The aim is to find the biaxial strain in the (110) plane at which the volume per atom of TiH2 (fluorite) reaches 7.129 Å³, within 0.005 Å³. Calculations with PET-OMat-S in UPET are used to answer this. Runs can be performed at -2.25, -1.5, -0.75 and 0 %, and at no settings in between.

We start at 0 %, where the calculation yields 7.235 Å³. At this point the result is too high. It is known that stretching a crystal usually gives it more volume. This points the search toward -1.5 %, where the value is 7.183 Å³. The last step went in the right direction but not far enough, so the next run is at -2.25 %, further on. It gives 7.132 Å³. The value is close enough to the target, and the search ends after three runs.